Using PBEsol in VASP 6.6.1, we look for the share of Sr replaced by Ca that brings the lattice parameter a of Sr2HfSnO6 (I4/m) to 5.588 Å, within 0.006 Å. Only the settings 0, 25, 50, 75 and 100 % are available for runs.

The first run, at 75 %, gives 5.612 Å. The value is too high, but one run alone does not tell us which way to move. A second run at 100 % gives 5.587 Å. This meets the target of 5.588 Å within the tolerance, so no further runs are needed. An interpolation between the runs puts exactly 5.588 Å at roughly 99.0 %.